## Adjustment of biaxial strain in the (001) plane to set the density of TaNbO5 (P2/m)

The density of TaNbO5 (P2/m) was to be brought to 4.81 g/cm³, within 0.02 g/cm³, by choice of the biaxial strain in the (001) plane. The runs used PET-MAD-S 1.6 in UPET. No runs were possible between or beyond the listed settings, which were -2.4, -1.2, 0, +1.2 and +2.4 %.

The run at 0 % came first and gave 4.69 g/cm³. The value so far was too low. Since stretching a crystal usually lowers its density, the next run used −1.2 %, which gave 4.80 g/cm³. This was within the tolerance, and the search ended after two runs.